**Search over strain along [100] under uniaxial stress for a set volume per atom in TiNb4CN4 (C2/m)**

The question is at what strain along [100] under uniaxial stress the volume per atom of TiNb4CN4 (C2/m) reaches 10.35 Å³, to within 0.01 Å³. It is answered by calculations with LDA in SIESTA 5.4.2. Worth bearing in mind that runs are limited to 0, +1, +2 and +3 %.

First run at 0 %: 10.28 Å³. Current result too low. Physically, stretching a crystal usually gives it more volume. That points towards +2 %, which returns 10.35 Å³. That is within the tolerance of the target, so the search stops here after two runs.